# Which biaxial strain in the (001) plane gives Si4GeSnN8 (Pm) the minimum direct gap we want?

In this exercise, we look for the biaxial strain in the (001) plane at which Si4GeSnN8 (Pm) has a minimum direct gap of 2.73 eV, to within 0.01 eV. The calculations use PBE in GPAW 26.7.0. The settings you can choose from are 0, +0.8, +1.6 and +2.4 %, and nothing in between can be run.

Our first run is at +2.4 %. The result is 2.59 eV. With +0.8 %, the next run gives 2.70 eV. This is the only direction left, because the first run used the last setting at one end of the range and its value was too low. A linear estimate based on the last two runs points to about +0.36 %. We take the nearest available setting, 0 %, which gives 2.73 eV. This lies within the tolerance of the target, so no further runs are needed.